**Na2Se (antifluorite): setting the transverse strain by strain along [001] under uniaxial stress**

Using UPET with PET-OMAD-S, we look for the strain along [001] under uniaxial stress at which the transverse strain of Na2Se (antifluorite) comes to -0.66 %, to within 0.07 %. At settings other than -3, -1.5, +1.5 and +3 %, no runs can be done.

A first calculation at +1.5 % returns -0.35 %. The value so far is too high. Since a crystal that is stretched in one direction usually shrinks across it, the next run moves to +3 %, which gives -0.68 %. This falls within the tolerance, so the search for -0.66 % ends with two runs.